### Locating a prescribed electron affinity within films that contain sulfur

We seek, among 13 films that contain sulfur, a crystal whose electron affinity is 5.3 eV, to within 0.1 eV. Candidates are calculated one after another with HSEsol in VASP. The calculations start from structures relaxed with another method, r2SCAN. Previous calculations supply the band gap for all candidates. They are listed below.

```
candidate,crystal structure,film,band gap (eV)
Cd5TeSe2S2(100),I-4m2,4.3 Å,2.356
Cu2GeS3(010),Cc,5.6 Å,0.716
BaAg2SnS4(010),I222,7.1 Å,2.687
GaCuS2(110),I-42d,7.5 Å,2.626
Pb2TeS(11-20),R-3m,4.4 Å,2.077
InCuSeS(010),Cc,11.9 Å,1.451
InCdSbS(11-20),R3m,11.0 Å,1.406
Cd2HgTeS2(11-20),P3m1,6.4 Å,2.057
YbS(001),rock salt,11.3 Å,2.883
Ga2GeS(110),I-42d,15.8 Å,1.518
MgZn4S5(11-20),R3m,7.8 Å,3.797
K2S(111),antifluorite,12.9 Å,2.912
Zn5TeSeS3(010),Imm2,7.9 Å,2.413
```

Among films that contain sulfur, a larger band gap has in earlier results mostly gone together with a smaller electron affinity. The search draws on this tendency. For GaCuS2(110), the first candidate, the calculation yields 3.6 eV. The result falls short of the target. We therefore turn to InCdSbS(11-20), whose band gap of 1.406 eV is smaller. Its value is 3.9 eV. The value lies below the target. A smaller band gap is called for, and Cu2GeS3(010), at 0.716 eV, gives 5.2 eV. This lies within the tolerance. This crystal is the one that was sought.